For Cs2Sn2Br3Cl3 (P4mm), the biaxial strain in the (110) plane that gives a minimum direct gap of 0.633 eV, within 0.030 eV, is sought here with PBEsol in VASP. Calculations can be carried out only at the following settings: -0.8, 0, +0.8 and +1.6 %.

The first run, at 0 %, gives 0.709 eV. Too high so far. With only one run the direction is unknown, so +1.6 % is tried next and gives 0.881 eV. From a linear estimate through the last two runs, the target lies near -0.71 %. The run at -0.8 %, the closest available, gives 0.570 eV. Since -0.8 % and 0 % are adjacent settings whose results enclose the target of 0.633 eV, no further setting can be tried, and neither result is within the tolerance. The closest value is 0.570 eV, from -0.8 %. By linear interpolation, the target would be reached at about -0.44 %.